To find the share of B replaced by C at which FeCoB (Fmmm) has a lattice parameter c of 7.1320 Å (within 0.0040 Å), I ran a series of PBE calculations with VASP. The choice is restricted to 0, 8.33, 12.5 and 25 %, since those are the only settings at which runs can be made.

A first calculation at 0 % comes out at 7.2070 Å. The first run used the setting at the very end of the range, and its result was too high, so the search continued with the settings on the only side left, beginning with 8.33 %. It gave 7.1824 Å. A straight line through the last two runs reaches the target at about 25.4 %. The nearest available setting is 25 %, which gives 7.1327 Å. This is close enough to the target of 7.1320 Å, and the search ends after three runs.